# Which pressure gives Ta2Pb2O7 (Fd-3m) the wanted band gap

Goal: a band gap of 1.75 eV for Ta2Pb2O7 (Fd-3m), within 0.01 eV, by choice of pressure. The runs are done with r2SCAN in VASP. The crystal structures were relaxed with PBE before these calculations. The choice of settings is limited to 0, 3, 6 and 12 GPa.

At 0 GPa, the first calculation yields 1.82 eV. The first result, taken at an end of the range, was too high. This leaves only one direction open. Running with 6 GPa gives 1.75 eV. The deviation from the target of 1.75 eV is within the tolerance, so no further runs are needed.